# Worked example: a target density among crystals with the cubic perovskite structure that contain sulfur

Exercise: which of 12 crystals with the cubic perovskite structure that contain sulfur has a density of 3.78 g/cm³, within 0.06 g/cm³? The density is calculated with PBEsol in VASP 6.6.1, one candidate at a time. For each candidate, the mean atomic mass is given:

| candidate | mean atomic mass (u) |
|---|---|
| SrSnS3 | 60.50 |
| YTiS3 | 46.59 |
| NdFeS3 | 59.25 |
| LaFeS3 | 58.19 |
| BaHfS3 | 82.40 |
| PrCrS3 | 57.82 |
| YFeS3 | 48.19 |
| ScFeS3 | 39.40 |
| KTaS3 | 63.25 |
| BaZrS3 | 64.95 |
| YMnS3 | 48.00 |
| PrFeS3 | 58.59 |

For crystals with the cubic perovskite structure that contain sulfur, earlier results show that those with a higher mean atomic mass mostly have a higher density, so the choice follows mean atomic mass.

The search begins with YMnS3, giving 4.32 g/cm³. Since the value is too high, ScFeS3 follows, its mean atomic mass being lower at 39.40 u. It yields 3.80 g/cm³. This is the crystal sought, found after two runs.